**Tuning the lattice parameter a of MgSn5O6 (single layer) by share of Sn replaced by Ge**

The target is a lattice parameter a of 5.1494 Å for MgSn5O6 (single layer), with an accepted deviation of 0.0100 Å. The required share of Sn replaced by Ge is found from a series of PBEsol calculations in VASP 6.6.1. Runs are restricted to the settings 0, 20, 60, 80 and 100 %.

The initial setting is 0 %, for which the calculation gives 5.3993 Å. Because the first run was placed at the end of the available range and its value was too high, the search is restricted to the settings on one side. The next run uses 60 %, and 5.2448 Å is obtained. From a linear estimate based on the last two results, the target is expected near 97 %. The closest setting that can be used is 100 %, where 5.1513 Å is obtained. With this result inside the tolerance, the search is complete after three runs.